The question is at which strain along [11-20] under uniaxial stress the density of NbN (NiAs type) reaches 8.44 g/cm³, within 0.01 g/cm³. Calculations with PBEsol in the unnamed code answer it. Values can be obtained at -1.5, 0, +1.5 and +3 %, but not in between.

The first setting is -1.5 %. It gives 8.57 g/cm³. The next run uses 0 % and gives 8.51 g/cm³. This choice follows from the last result, which was too high, and from the fact that stretching a crystal usually lowers its density. A straight line through the last two runs reaches the target at about +1.7 %. The nearest setting available is +1.5 %. It gives 8.44 g/cm³. That is within the tolerance, so no further run is needed.

The table that follows summarises the runs. Their order is the order of calculation.

```
strain (%)  density (g/cm³)
-1.5                   8.57
0                      8.51
1.5                    8.44
```